Share of Al replaced by Ga required for a target volume per atom in SrAlSiH (P3m1)

For SrAlSiH (P3m1), runs with PBEsol in VASP 6.6.1 were used to locate the share of Al replaced by Ga that gives a volume per atom of 18.158 Å³ ± 0.020 Å³. The search is restricted to the computed settings, namely 0, 25, 50, 75 and 100 %.

At 50 %, the initial calculation yields 18.254 Å³. This is above the target. Since one run does not show which direction to take, a second run is made at 0 %, giving 18.423 Å³.

A linear estimate from the last two results places the target near 78 %. The closest setting, 75 %, gives 18.169 Å³. The result is close enough to 18.158 Å³, so no further runs are needed. The search took three runs.